## LaAs (rock salt): finding the right biaxial strain in the (001) plane for a target maximum zone-centre phonon frequency without LO shift

Here's the question. At what biaxial strain in the (001) plane does the maximum zone-centre phonon frequency without LO shift of LaAs (rock salt) reach 156 cm⁻¹, within 2 cm⁻¹? We answer it with PBEsol calculations in VASP. Runs are possible at -3, -2, -1 and 0 %. That's the full list.

Let's begin at 0 %. We get 129 cm⁻¹.
Too low at the extreme setting. So we can drop that end and look only the other way. -1 % is next. The result is 141 cm⁻¹.
Put a straight line through those two points. The target sits at roughly -2.2 %. We run -2 %, the nearest setting, and get 152 cm⁻¹.
The value moved toward the target but stopped short. So we try -3 %, further along. It gives 164 cm⁻¹.
-3 % and -2 % are neighbours. The target of 156 cm⁻¹ lies between their results. Neither result is within the tolerance, though. The closest is -2 %, with 152 cm⁻¹. A straight line between the two reaches 156 cm⁻¹ at about -2.3 %.